### Nb2C (CdI2 type): Fermi velocity against pressure

Task: find the pressure at which the Fermi velocity of Nb2C (CdI2 type) reaches 3.020 ×10⁵ m/s, within 0.005 ×10⁵ m/s. Calculations with PBE in Elk 10.4.9. Runs are available only at 0, 3, 6 and 12 GPa.

Start at 0 GPa. Result: 2.978 ×10⁵ m/s. Result of the first run is below the target. That run already sat at the limit of the range, so the search can only move one way. 6 GPa gives 3.021 ×10⁵ m/s. That meets the tolerance. No further runs needed.